**Search among crystals that contain aluminium for a crystal with a prescribed band gap**

The aim was to identify, among 11 crystals that contain aluminium, a crystal whose band gap equals 2.1 eV to within 0.2 eV. Calculations at the LAK level were run with VASP 6.6.1 for one candidate at a time. Prior to these calculations, the structures were relaxed with PBE. The following table lists the candidates together with their known mean atomic mass.

| candidate | mean atomic mass (u) |
|---|---|
| Al4InAs2P3 (R3m) | 47 |
| Al2Ga2SbAs3 (R3m) | 67 |
| AlFeBi2O6 (R3) | 60 |
| Al2Ga3InAs4N2 (Cm) | 59 |
| AlInP2 (Cm) | 51 |
| AlGaO3 (Cm) | 29 |
| Al2Ga2Pd7 (P-6m2) | 85 |
| La2ScAl3O9 (Cmmm) | 37 |
| La3AlC (Pm-3m) | 91 |
| Al5InN6 (R32) | 28 |
| ScAlGa2O6 (R3) | 31 |

For crystals that contain aluminium, it was found earlier that the band gap is mostly smaller where the mean atomic mass is higher. This trend is used in selecting candidates. For Al2Ga2Pd7, calculated first, the result was 0.0 eV. A result below the target was obtained, so Al2Ga3InAs4N2 was selected, having a lower mean atomic mass of 59 u. The calculation gave 0.0 eV. The value falls short of the target. Accordingly, ScAlGa2O6, whose mean atomic mass is lower at 31 u, was calculated next and yielded 4.8 eV. A linear estimate from the last two results placed the target at a mean atomic mass of about 47 u. The nearest candidate left was Al4InAs2P3 (47 u), which gave 2.0 eV. This crystal is therefore the one that was sought, and the search is ended.